### Matching a set density within crystals that contain oxygen

We look among 10 crystals that contain oxygen for one whose density is 5.8 g/cm³, to within 0.1 g/cm³. Each candidate is calculated separately with SevenNet-l3i5 in SevenNet.

Known beforehand, the mean atomic mass of the candidates:

| candidate | structure | mean atomic mass (u) |
|---|---|---|
| KLiNb2O6 | R3 | 33 |
| VCuAsO6 | Cc | 32 |
| Si2CO6 | C2 | 18 |
| MnCdO2 | R-3m | 50 |
| MgZnCdO3 | Cm | 42 |
| ZrHfTi2N4O2 | P1 | 45 |
| La3TiAl2O9 | P4/mmm | 44 |
| ZrZnO3 | R3c | 41 |
| Na6CO | P-6m2 | 21 |
| Sr4NbAsO8 | C2/m | 46 |

Earlier results on crystals that contain oxygen link the two properties. Where the mean atomic mass is higher, the density is mostly higher as well, and this guides which candidate to try.

1. The first crystal calculated is VCuAsO6. Result: 3.9 g/cm³.
2. The result is below the target, so we move to a higher mean atomic mass. ZrHfTi2N4O2 has 45 u and gives 6.4 g/cm³.
3. A linear estimate puts the required mean atomic mass at about 42 u. Among the remaining crystals MgZnCdO3, at 42 u, is nearest. Its result is 5.0 g/cm³.
4. A straight line through the last two results puts the target at a mean atomic mass of about 44 u. Of the candidates left, La3TiAl2O9 comes nearest, at 44 u, and gives 6.3 g/cm³.

After four runs, the search ends without a match. The rule behind the search, together with the results, puts the mean atomic mass of the wanted crystal between 42 u and 44 u, and no candidate we have not yet tried lies in that interval. The nearest result was for La3TiAl2O9, with 6.3 g/cm³.